The goal is a density of 10.39 g/cm³ for Cu2AgAuSn2 (I4mm), within 0.03 g/cm³. We change the pressure and calculate the density with PET-OMat-S, using UPET. The available settings are 0, 1.5, 3 and 4.5 GPa. No other values can be used.

The first run is at 0 GPa. It gives 9.89 g/cm³. The value so far is too low. Since pressure raises the density, we move to 1.5 GPa. It gives 10.07 g/cm³. We draw a straight line through the last two results. It meets the target at about 4.2 GPa. We run at 4.5 GPa, the closest setting we have, and get 10.39 g/cm³. This is close enough to 10.39 g/cm³. We stop after three runs.